Question: what biaxial strain in the (0001) plane gives MgZn3S4 (P3m1) a density of 3.436 g/cm³, within 0.005 g/cm³? The runs below use PBE as implemented in SIESTA 5.4.2. Runs are available at -0.75, 0, +0.75 and +1.5 % and at no other settings.

Run one, at 0 %: 3.401 g/cm³. The value so far is too low. Since stretching a crystal usually lowers its density, I moved to -0.75 %, which gives 3.435 g/cm³. The value is close enough to 3.436 g/cm³, so I end the search after two runs.